We want to know at which share of La replaced by Sc the lattice parameter c of LaS (rock salt) comes to 5.4008 Å, allowing a deviation of 0.0700 Å. Calculations with PBE in CP2K 2026.2 give the answer. You may choose only among 0, 33.3, 66.7 and 100 %, since no other settings can be run.

The search begins with a run at 66.7 %, which gives 5.5477 Å. The value is above the target. With only one run, the direction is not yet known, so we try 33.3 % next, which gives 5.7469 Å. If we draw a straight line through the last two results, it meets the target at roughly 91 %. We use the closest setting, 100 %, and obtain 5.2061 Å. Since 66.7 % and 100 % are neighbours and their results bracket 5.4008 Å without either being close enough, no setting satisfies the tolerance. We report 66.7 % as the closest, with 5.5477 Å, and note that linear interpolation gives about 81 % for the target.